Among 12 films that contain sulfur, one with an electron affinity of 4.210 eV is wanted. Results within 0.040 eV count as a match. The electron affinity comes from PBE+D3(BJ) calculations in CP2K, done for one candidate after another. These calculations start from structures that had already been relaxed with PBEsol.

Earlier calculations provide the band gap of all candidates. These values are listed below.

```
candidate         crystal structure    film  band gap (eV)
MgS(110)                  rock salt   9.2 Å          1.268
AgGaS2(110)                   I-42d   4.0 Å          2.564
Zn3TeSeS(11-20)                P3m1   8.1 Å          2.001
GaCu2BS4(100)                   I-4   5.1 Å          0.926
ZnSiCS(11-20)                   R3m   6.6 Å          1.117
Hg2SeS(11-20)                  P3m1   8.5 Å          0.924
Cd2HgSeS2(11-20)               P3m1   6.3 Å          1.422
AgBi2S3Br(010)               P2_1/m  10.0 Å          1.125
In2S3(0001)                    R-3c   8.8 Å          1.832
LiGaS2(100)                  Pna2_1   9.8 Å          2.450
Zn2SeS(11-20)                   R3m   5.8 Å          2.196
CdZnS2(11-20)                   R3m   3.9 Å          2.443
```

We use a trend to guide the search. For films that contain sulfur, earlier results link a larger band gap to a smaller electron affinity in most cases.

The first crystal to be calculated is GaCu2BS4(100). It gives 4.681 eV.

This result is too high. So the next candidate should have a larger band gap. I chose Cd2HgSeS2(11-20), with a band gap of 1.422 eV. It gives 4.204 eV.

The result lies within the tolerance. This crystal is the answer, found after two runs.